### Transverse strain of In3Cu4Sn (Pmm2) as a function of strain along [100] under uniaxial stress

To locate the strain along [100] under uniaxial stress that brings the transverse strain of In3Cu4Sn (Pmm2) to 0.3 % (tolerance 0.1 %), we carried out a series of PBE calculations with VASP. Calculations are available only at the following settings: -2, -1, +1 and +2 %.

The first run, at -2 %, gives 0.6 %. It is known that a crystal that is stretched in one direction usually shrinks across it. As the value so far was too high, the search moved to +1 %, where the result was -0.3 %.

A straight line through the last two runs reaches the target at about -1.0 %. The nearest available setting, -1 %, gives 0.3 %. With the target of 0.3 % reproduced within the tolerance, the search is complete.